The aim is to identify, among 11 crystals that contain tungsten, one with a maximum zone-centre phonon frequency without LO shift of 457.6 cm⁻¹ (within 30.0 cm⁻¹), calculating candidates one after another with SevenNet-l3i5 in SevenNet.

For each candidate, the known mean atomic mass is given in the following table.

<table>
<tr><th>candidate</th><th>structure</th><th>mean atomic mass (u)</th></tr>
<tr><td>W2SiGeO8</td><td>Cmm2</td><td>49.7</td></tr>
<tr><td>ScAl5WO12</td><td>P1</td><td>29.2</td></tr>
<tr><td>Na2WO4</td><td>spinel</td><td>42.0</td></tr>
<tr><td>TiAl4W</td><td>Amm2</td><td>56.6</td></tr>
<tr><td>CuPtW2</td><td>Pmm2</td><td>156.6</td></tr>
<tr><td>WN</td><td>WC type</td><td>98.9</td></tr>
<tr><td>TaWSi3Ge</td><td>P4mm</td><td>86.9</td></tr>
<tr><td>CrW3O12</td><td>I4mm</td><td>49.7</td></tr>
<tr><td>TaGa6W</td><td>C2/m</td><td>97.9</td></tr>
<tr><td>ZrW2Si2</td><td>I4/mmm</td><td>103.0</td></tr>
<tr><td>AlRu2W</td><td>Heusler</td><td>103.2</td></tr>
</table>

In earlier results for crystals that contain tungsten, a higher mean atomic mass usually came with a lower maximum zone-centre phonon frequency without LO shift. Candidates were selected with this in mind.

Calculation starts with CrW3O12, which gives 1059.6 cm⁻¹. Too high. A crystal with a higher mean atomic mass is chosen, AlRu2W (103.2 u), and gives 238.2 cm⁻¹. Joining the last two results by a straight line gives an estimated mean atomic mass of about 88.9 u, and TaWSi3Ge, with 86.9 u, is the closest candidate left. Its result is 428.9 cm⁻¹. This crystal is therefore the one sought, and the search ends here.